This workflow searches 10 crystals that contain antimony for one whose Grüneisen parameter equals 1.77 to within 0.05, calculating candidates one after another with PET-OMAD-S in UPET.

The table below lists the bulk modulus of each candidate, as known from earlier calculations.

| candidate | bulk modulus (GPa) |
|---|---|
| AlBSb2 (R3m) | 65 |
| Al3InSb4 (R3m) | 49 |
| ZrRuSb (half-Heusler) | 131 |
| Sc2BiSb (P4/mmm) | 68 |
| In4SbAs3 (P3m1) | 49 |
| SrCd2Sb2 (P-3m1) | 41 |
| Al2GaSb3 (P3m1) | 48 |
| Ga3SbP2 (I-4m2) | 66 |
| Al2SbP (R-3m) | 80 |
| Ga2SbP (P3m1) | 61 |

In earlier results for crystals that contain antimony, crystals whose bulk modulus is higher mostly have a Grüneisen parameter that is larger, which serves as a guide for the selection.

1. Beginning with AlBSb2, the workflow obtains a Grüneisen parameter of 0.46.
2. Since the result lies below the target, a crystal with a higher bulk modulus is taken next: Al2SbP, at 80 GPa, which gives 2.45.
3. A linear estimate based on the last two results points to a bulk modulus of about 75 GPa, so Sc2BiSb, whose bulk modulus of 68 GPa is nearest among those left, is calculated next. It gives 1.64.

With the results in hand, the search comes to an end without a crystal that fits. Both the guiding rule and the values so far indicate a bulk modulus between 68 GPa and 80 GPa for the wanted crystal, but the untried candidates all fall outside that range. The best approach to 1.77 was Sc2BiSb's, at 1.64.